To find the biaxial strain in the (010) plane at which ScAl2GaN4 (Cm) has a mean nearest-neighbour distance of 1.9496 Å (within 0.0010 Å), calculations were run with PBE using ABINIT. Calculations exist at 0, +0.8, +1.6 and +2.4 %. Settings in between were not run.

The first setting tried is 0 %, and the result is 1.9352 Å. So far the value is too low. It is known that stretching a crystal usually moves its atoms apart. This points to +1.6 % as the next setting, and the run there gives 1.9498 Å. This is within the tolerance, and the search ends after two runs.